Calculations with PBEsol in the unnamed plane-wave code are used to find the share of Ag replaced by Ni that gives Al3Ag2 (P-3m1) a mean nearest-neighbour distance of 2.584 Å, with a tolerance of 0.008 Å. Runs are available at 0, 25, 50, 75 and 100 % and at no intermediate or further settings.

The run at 25 % is the first and gives 2.535 Å. The first value is under the target. To find which way to go, 75 % is tried next, which gives 2.467 Å. The wrong direction was chosen in the last step, so the next setting is 0 %. It gives 2.581 Å. The result is within the tolerance, which ends the search. In total, three runs were needed.